Target: a mean nearest-neighbour distance of 1.9970 Å ± 0.0006 Å for GaInN2 (Cm). Setting varied: strain along [001] under uniaxial stress. Method: PET-MAD-S 1.6 in UPET. Runs are available only at -4.5, -3, -1.5 and 0 %.

A first calculation at 0 % yields 2.0013 Å.

The last result is too high. Given that stretching a crystal usually moves its atoms apart, the search continues with −1.5 %. The result there is 1.9971 Å. The result matches the target of 1.9970 Å within the tolerance, so the search stops after two runs.